Selecting from crystals that contain tellurium a crystal with a chosen longitudinal speed of sound

Which of 9 crystals that contain tellurium reaches a longitudinal speed of sound of 3.3 km/s, within 0.1 km/s, is settled by calculation. With PBE in GPAW, the candidates are treated one at a time.

The following table gives, for each candidate, the volume per atom obtained in earlier calculations.

```json
[
  {"candidate": "Cd2HgTe3", "structure": "Imm2", "volume per atom (Å³)": 36.14},
  {"candidate": "Ge2SnTe2Se", "structure": "P3m1", "volume per atom (Å³)": 28.19},
  {"candidate": "HgTe", "structure": "wurtzite", "volume per atom (Å³)": 36.78},
  {"candidate": "HgTe", "structure": "P3_121", "volume per atom (Å³)": 33.49},
  {"candidate": "NbTe4", "structure": "P4/mcc", "volume per atom (Å³)": 30.16},
  {"candidate": "HgCdTe2", "structure": "P3m1", "volume per atom (Å³)": 36.35},
  {"candidate": "Hg4TeS3", "structure": "P-43m", "volume per atom (Å³)": 29.32},
  {"candidate": "ZrMoTe8", "structure": "P422", "volume per atom (Å³)": 30.30},
  {"candidate": "Na2Bi2TeS3", "structure": "Cm", "volume per atom (Å³)": 26.66}
]
```

Earlier results for crystals that contain tellurium show that those with a larger volume per atom mostly have a lower longitudinal speed of sound. This guides the choice of the next candidate. The first candidate is HgTe (P3_121), whose longitudinal speed of sound comes out as 1.6 km/s. The value falls short, so we pick Ge2SnTe2Se, whose volume per atom is smaller at 28.19 Å³. It yields 3.2 km/s. This crystal satisfies the search, which ends here after two runs.